**Which of the crystals with the wurtzite structure has the band gap we need**

I went looking among 13 crystals with the wurtzite structure for one with a band gap of 5.1 eV (tolerance 0.1 eV), running GPAW with HSE06@PBE on one candidate after another. The structures themselves come from an earlier relaxation with PBEsol. The table below gives the mean atomic mass of each candidate, known before the search.

```
candidate,mean atomic mass (u)
MgO,20.15
ZnTe,96.49
SiC,20.05
GaN,41.87
MgS,28.18
MgTe,75.95
AgI,117.39
GaSb,95.74
AgCl,71.66
BeTe,68.31
AlP,28.98
ZnS,48.72
GeC,42.32
```

From what we already know about crystals with the wurtzite structure, a smaller band gap usually comes with a higher mean atomic mass. That guided the next pick. The first candidate was GeC. Its band gap is 3.2 eV. That was too low. I tried MgO next, with a mean atomic mass of 20.15 u, which is lower, and found 5.1 eV. That makes this the crystal I was after, matching 5.1 eV closely enough.